For TiO2 (Pbcn), I searched for the biaxial strain in the (010) plane that sets its volume per atom to 10.294 Å³, within 0.020 Å³, using PBEsol in VASP 6.6.1. The settings available to me were limited to -2.4, -1.2, 0, +1.2 and +2.4 %.

The first calculation, at 0 %, comes out at 10.165 Å³. So far the value was too low. It is well established that stretching a crystal usually gives it more volume, so the next setting to try was +2.4 %, and it gave 10.414 Å³. The linear estimate from the last two runs is about +1.2 %. The nearest setting I can use is +1.2 %, which gives 10.287 Å³. That meets the target: at +1.2 %, the value is 10.287 Å³, after three runs in total.

Laid out in one place, and in the order in which they were made, the runs look like this.

```
strain (%)  volume per atom (Å³)
0                         10.165
2.4                       10.414
1.2                       10.287
```